**Finding the pressure that gives V2AlC (P6_3/mmc) a target change in volume per atom**

This search asks at which pressure the change in volume per atom of V2AlC (P6_3/mmc) reaches -6.55 %, within 0.20 %. PET-MAD-S 1.6 calculations in UPET 0.3.1 answer it. The data set contains runs at 3, 6, 9 and 12 GPa only.

Starting at 6 GPa, the calculation gives -3.47 %. Too high, but one run leaves the direction unknown. We therefore run at 3 GPa, which yields -1.78 %. The last two runs, joined by a straight line, point to about 11.5 GPa. The closest available setting, 12 GPa, gives -6.46 %. The target, -6.55 %, is reached within the tolerance, and the search stops.